Density of states near the Fermi level of Sc2PBr (P4/mmm) as a function of pressure

Sought here is the pressure at which Sc2PBr (P4/mmm) attains a density of states near the Fermi level of 1.076 states/eV per atom, within 0.006 states/eV per atom, as calculated with PBEsol in FLEUR. At present, runs can be set up at 0, 4, 8 and 12 GPa only.

The first run, at 0 GPa, gives 1.165 states/eV per atom. A value that is too high, from a first run at an extreme setting, leaves settings on one side only. Next in line was 8 GPa, which gave 1.095 states/eV per atom.

Drawing a straight line through the last two results puts the target near 10.2 GPa, so the next run is at 12 GPa. It gives 1.064 states/eV per atom. Here no available setting meets the tolerance. The target of 1.076 states/eV per atom falls between the results for the adjacent settings 8 GPa and 12 GPa. The closest result is 1.064 states/eV per atom, from 12 GPa. On a straight line between the two, the target would lie at about 10.5 GPa.